The aim is the pressure giving PdTe (NiAs type) a maximum zone-centre phonon frequency without LO shift of 172.32 cm⁻¹, within 0.60 cm⁻¹, found by PBE calculations in VASP. The runs are restricted to 0, 1, 2 and 3 GPa.

A first calculation at 0 GPa yields 167.76 cm⁻¹. With the first run at the end of the range already too low, the remaining candidates lie on one side. Of these, 2 GPa comes next and gives 176.41 cm⁻¹. A straight line through the last two runs reaches the target at about 1.1 GPa, and the nearest available setting, 1 GPa, gives 172.14 cm⁻¹. The result matches the target of 172.32 cm⁻¹ within the tolerance, so the search ends after three runs.